We searched 8 crystals that contain nitrogen for one with a minimum direct gap of 1.5 eV, within 0.1 eV, calculating the minimum direct gap of each candidate in turn with PBEsol in FLEUR. The calculations started from crystal structures that had been relaxed with r2SCAN.

The table below gives the mean atomic mass of every candidate, which was known beforehand.

| candidate | structure | mean atomic mass (u) |
|---|---|---|
| YSc2InN4 | P4mm | 43.71 |
| AlGaInN3 | Imm2 | 42.26 |
| GaN | rock salt | 41.87 |
| MgHfN2 | I4_1/amd | 57.70 |
| Si3N4 | P6_3/m | 20.04 |
| YSc2InN4 | Cmmm | 43.71 |
| LuSc3N4 | P-43m | 45.73 |
| MgZrN2 | R-3m | 35.89 |

Earlier results for crystals that contain nitrogen showed that those with a higher mean atomic mass mostly had a smaller minimum direct gap, and this guided the choice of candidates.

The calculation for the first candidate, Si3N4, gave 4.4 eV. With the result too high, we chose AlGaInN3, whose mean atomic mass of 42.26 u was higher. Its calculation gave 1.3 eV. A linear estimate based on the last two results gave a mean atomic mass of about 40.83 u. GaN, with 41.87 u, came nearest of the candidates left and gave 2.8 eV. At this point the search was ended. The results gathered over three runs and the rule behind the search indicated a mean atomic mass between 41.87 u and 42.26 u for the wanted crystal, but no candidate that had not yet been tried lay there. The closest value recorded was 1.3 eV, found for AlGaInN3.